Among 10 crystals of space group C2/m that contain iron, a crystal with a density of states near the Fermi level of 0.716 states/eV per atom, within 0.020 states/eV per atom, was sought. Candidates were calculated one after another using r2SCAN in the unnamed plane-wave code. All structures used here had been relaxed beforehand with PBE.

Values of mean atomic mass, available in advance for all candidates, are listed here.

| candidate | mean atomic mass (u) |
|---|---|
| Cr2FeAuO4 | 52.60 |
| FeNi | 57.27 |
| Fe2NiPt | 91.37 |
| FeNiPd2O4 | 48.92 |
| Fe3Ni4 | 57.47 |
| FeNi6Os | 74.78 |
| Fe2Co5 | 58.05 |
| MnFe6 | 55.72 |
| FeCo | 57.39 |
| Na2CrFeF6 | 26.78 |

The choice was guided by earlier results for crystals of space group C2/m that contain iron: in most of them, a higher mean atomic mass came with a higher density of states near the Fermi level.

1. Cr2FeAuO4 was calculated first and gave 0.134 states/eV per atom.
2. The result was below the target, so the next candidate had a higher mean atomic mass. This was Fe2NiPt (91.37 u), which gave 0.803 states/eV per atom.
3. Since the last result exceeded the target, FeNi6Os was tried next, as its mean atomic mass of 74.78 u was lower. It gave 1.095 states/eV per atom.
4. The result for FeNi6Os did not follow the rule of thumb and moved away from the target. Mean atomic mass was evidently not all that mattered, and further candidates were calculated. Being too high, the value called for a crystal with a lower mean atomic mass. MnFe6, at 55.72 u, was chosen and gave 0.725 states/eV per atom.

This crystal was within the tolerance of the target, and the search ended after four runs.